Among 10 crystals that contain manganese, we search for one with a density of 9.2 g/cm³, within 0.4 g/cm³, calculating each candidate in turn with SevenNet-l3i5 in SevenNet.

We already know the mean atomic mass for all candidates. Here are the values.

```
candidate   structure  mean atomic mass (u)
Mn3Ge      Cu3Au type                 59.36
MnRh2O4        spinel                 46.39
MnFe2Ni3         P2/m                 57.12
MnIr           P4/mmm                123.58
MnPd2Sb       Heusler                 97.38
MnAlSn         P4/nmm                 66.88
Mn2CdTe3        P-3m1                100.85
MnCoB2          I-4m2                 33.87
MnFePt6        P4/mmm                160.16
Mn3Fe9Co4        Pmmm                 56.45
```

The search draws on a trend in earlier results for crystals that contain manganese. Those with a higher mean atomic mass mostly show a higher density.

First up is MnAlSn, yielding 6.5 g/cm³. Too low. We turn to MnPd2Sb, whose mean atomic mass is higher at 97.38 u, and obtain 9.5 g/cm³. The result meets the target of 9.2 g/cm³, so this crystal is the answer.